We looked for the pressure that brings the minimum direct gap of CdTe (zinc blende) to 1.489 eV (tolerance 0.010 eV), calculating with HSE03 in VASP 6.6.1. Relaxation of the structures had been done with r2SCAN ahead of these runs. The settings open to us are limited to 0, 1.5, 3 and 4.5 GPa.

The run at 0 GPa comes out at 1.280 eV. The opening run used the end setting and fell short. Only one side of the range is left to try, so the next run uses 1.5 GPa, giving 1.390 eV.

Drawing a straight line through the last two results suggests about 2.9 GPa. The nearest setting we can use is 3 GPa, giving 1.486 eV. At 3 GPa the result, 1.486 eV, meets the target. The search needed three runs.